The target is a density of 11.87 g/cm³ ± 0.30 g/cm³. Among 12 crystals of space group Pm, candidates are calculated one by one using r2SCAN (unnamed code). Known values of mean atomic mass for all candidates are as follows.

| candidate | mean atomic mass (u) |
|---|---|
| AlGa2InP4 | 51 |
| PdPt7Si7Ge | 109 |
| Al4SeS3 | 35 |
| ZrHfCN | 74 |
| Ba2ZnCdSe2O2 | 80 |
| Si4Ge3Sn3PbC5 | 60 |
| GaIn2BSb4 | 100 |
| YScAl2In2N6 | 42 |
| TiNb2Al5Co4 | 50 |
| Ni2CuAg3Sn2 | 93 |
| Pt3RuSiGe3 | 117 |
| TaNbSb2O10 | 48 |

Candidates are ordered using a trend found earlier for crystals of space group Pm, in which a higher mean atomic mass mostly goes with a higher density.

1. For Ba2ZnCdSe2O2, the first candidate, the calculated density is 5.66 g/cm³.
2. The result is too low. Next is a crystal with a higher mean atomic mass: PdPt7Si7Ge, with 109 u. It gives 11.88 g/cm³.

As this result lies within tolerance of the target value, this crystal is the one sought.